Using ABINIT with PBE+D3(BJ), we determine the biaxial strain in the (001) plane at which the effective hole mass of Si2N2O (Cmc2_1) comes to 2.56 mₑ, allowing a tolerance of 0.02 mₑ. The calculations start from structures that had been relaxed with PBE. Runs are limited to -0.5, 0, +0.5 and +1 %, and no intermediate settings are available.

A first calculation is made at 0 % and gives 2.35 mₑ. Because this is below the target and one run cannot show the trend, a second run at −0.5 % is needed. It yields 2.56 mₑ. This lies within the tolerance, and the search is complete after two runs in total.